This entry follows a search among 8 crystals of space group Fm-3m that contain oxygen for a lattice parameter a of 7.90 Å, to within 0.02 Å. Each candidate was calculated in turn with WC in GPAW.

The mean atomic mass of every candidate is already known and is listed below.

| candidate | mean atomic mass (u) |
|---|---|
| Sr2TiSnO6 | 43.8 |
| BaSrTi2O6 | 41.7 |
| Sr6SnPbO2 | 88.4 |
| SrGe2PbO6 | 53.6 |
| Ba2ZrTiO6 | 51.0 |
| BaSrZr2O6 | 50.3 |
| Ba2ZrSnO6 | 58.1 |
| Ba2ZrPbO6 | 66.9 |

Within crystals of space group Fm-3m that contain oxygen, the mean atomic mass and the lattice parameter a have mostly risen together in earlier results: a higher mean atomic mass, a larger lattice parameter a. That helps decide where to look.

Starting with Ba2ZrTiO6, the calculated lattice parameter a is 8.16 Å. Since the value is too high, the next candidate should have a lower mean atomic mass. That is Sr2TiSnO6, at 43.8 u, and it yields 7.95 Å. A straight line through the last two results puts the target at a mean atomic mass of about 42.1 u. Of the crystals left, BaSrTi2O6 comes nearest (41.7 u), and it gives 7.89 Å. This crystal is the one we were looking for, so the search stops here.